Among 11 crystals that contain niobium, one with a density of states near the Fermi level of 0.576 states/eV per atom, to within 0.020 states/eV per atom, is sought. Each candidate is calculated in turn with PBEsol in VASP.

Earlier calculations give the volume per atom for every candidate, as listed below.

| candidate | structure | volume per atom (Å³) |
|---|---|---|
| Nb2WCN2 | C2 | 10.56 |
| TaNbVN3 | P-6 | 10.50 |
| Sc2TiNbAg4 | Pmm2 | 17.74 |
| NbSn2B | R3m | 18.56 |
| HfNb3Si2Ge2 | Pm | 16.14 |
| Hf2TiNb2C5 | I4mm | 11.28 |
| NbW2Mo | Cmm2 | 15.99 |
| Hf2Nb2CN3 | Pm | 11.12 |
| NbCrMo2N4 | P2/m | 9.56 |
| TiNbAl2Ru4 | Pmm2 | 14.36 |
| NbNiRuSi2 | I-4m2 | 13.65 |

Among crystals that contain niobium, a larger volume per atom has mostly gone with a higher density of states near the Fermi level in earlier results. The search uses this to pick the next candidate.

For NbNiRuSi2, the first candidate, the density of states near the Fermi level comes out as 0.550 states/eV per atom.

With the value too low, the next candidate is NbW2Mo, with a larger volume per atom (15.99 Å³). It yields 0.417 states/eV per atom.

With NbW2Mo, the result moves the wrong way despite the rule of thumb, so the volume per atom does not explain everything. The search proceeds. Since the value is below the target, Sc2TiNbAg4 is chosen for its larger volume per atom of 17.74 Å³. Its result is 1.072 states/eV per atom.

A straight line through the last two points suggests a volume per atom of about 16.41 Å³, so HfNb3Si2Ge2, with 16.14 Å³, is next. It gives 0.570 states/eV per atom.

This crystal meets the target of 0.576 states/eV per atom, so the search stops here.